We require a crystal, from 8 nitrogen-doped crystals, whose gap between filled and empty levels is 0.58 eV (tolerance 0.02 eV). Each candidate is calculated in turn with the unnamed code at the PBEsol level. Earlier calculations give the following values of change in volume per atom for the candidates.

```
candidate  crystal structure                     defect  change in volume (%)
Ga5As3P2                 R3m  N-doped, cell of 40 atoms                  −2.4
MgS                   P6_3mc  N-doped, cell of 48 atoms                  −2.1
GeO2                P4_2/mnm  N-doped, cell of 24 atoms                   0.9
HfSiC2                  P3m1  N-doped, cell of 36 atoms                  −0.3
HfO2                    Pbca  N-doped, cell of 48 atoms                   0.3
Sr2TiGeO6              Fm-3m  N-doped, cell of 40 atoms                   0.6
K2TaSbO6               Fm-3m  N-doped, cell of 40 atoms                   0.6
Si2CO6                    C2  N-doped, cell of 54 atoms                   1.3
```

In nitrogen-doped crystals, earlier calculations show the gap between filled and empty levels tending to be larger when the change in volume per atom is larger. Candidates are chosen with this in mind.

Starting with N-doped Sr2TiGeO6, the gap between filled and empty levels comes out at 0.00 eV.

The value falls short of the target. We therefore moved to N-doped Si2CO6, whose change in volume per atom is larger at 1.3 %, and obtained 0.94 eV.

The last two results, joined by a straight line, point to a change in volume per atom of about 1.0 %. N-doped GeO2, with 0.9 %, is the closest remaining candidate and gives 0.57 eV.

That identifies the crystal sought. The search is complete after three runs.